The question is which shear strain between [110] and [001] brings the mean nearest-neighbour distance of La2InNi2 (P4/mbm) to 2.7772 Å, within 0.0005 Å. Calculations with PBEsol in VASP answer it. The set of possible settings is limited to 0, +1.5, +3 and +4.5 %.

The first run, at +4.5 %, gives 2.7718 Å. The first setting lay at the edge of the range. The resulting value was too low. The search could only continue in one direction. It continued with +3 %. The value there is 2.7743 Å.

The linear estimate from the last two runs is about +1.3 %. The closest setting on offer is +1.5 %. The result is 2.7771 Å. This is within the tolerance. The search ends.